Search over share of Si replaced by Sn for a target volume per atom in Si3N4 (P6_3/m)

This report covers a search for the share of Si replaced by Sn that gives Si3N4 (P6_3/m) a volume per atom of 14.762 Å³ within 0.300 Å³, based on PBEsol+D3(BJ) calculations in SIESTA. Only 0, 16.7, 50, 83.3 and 100 % are available as settings for the runs.

A first run at 50 % gives a value of 13.060 Å³. Below target. A run at 100 % is added to determine the direction and returns 16.647 Å³. A straight line through the two latest points meets the target near 74 %, so 83.3 % is chosen. Result: 14.909 Å³. This is within tolerance of the target, and the search ends.